**Finding the biaxial strain in the (110) plane that gives HfSi2SnO8 (I-4m2) a prescribed in-plane stress**

At what biaxial strain in the (110) plane does the in-plane stress of HfSi2SnO8 (I-4m2) come to 4.2 GPa? A result within 0.6 GPa is accepted, and each run is made with PBEsol in ABINIT 10.8.3. The settings at which a calculation may be performed are restricted to -2, -1, +1 and +2 %.

At +1 %, the calculation yields 3.1 GPa. It is known that more stretching needs more tensile stress. With the current value too low, the setting is therefore moved to +2 %, and 6.1 GPa is obtained. The search is ended without success. Although 4.2 GPa is bracketed by the results for +1 % and +2 %, both lie outside the tolerance. The best available setting is +1 %, with 3.1 GPa, while interpolation suggests that the target would be reached at about +1.4 %.